## Determination of the biaxial strain in the (100) plane that yields a prescribed density in SiO2 (rutile)

For SiO2 (rutile), the biaxial strain in the (100) plane giving a density of 4.199 g/cm³ within 0.009 g/cm³ is searched for, using PBEsol as implemented in Quantum ESPRESSO. The settings considered here are restricted to -2, -1, 0, +1 and +2 %.

An initial run is made at 0 % and results in 4.229 g/cm³.

It is known that stretching a crystal usually lowers its density. With the current value too high, the calculation was therefore repeated at +1 %, which yielded 4.182 g/cm³. None of the available settings reproduces 4.199 g/cm³ within the tolerance. It lies between the values for the adjacent settings 0 % and +1 %, of which +1 % is the closer, with 4.182 g/cm³. A straight line through both results reaches the target at approximately +0.6 %.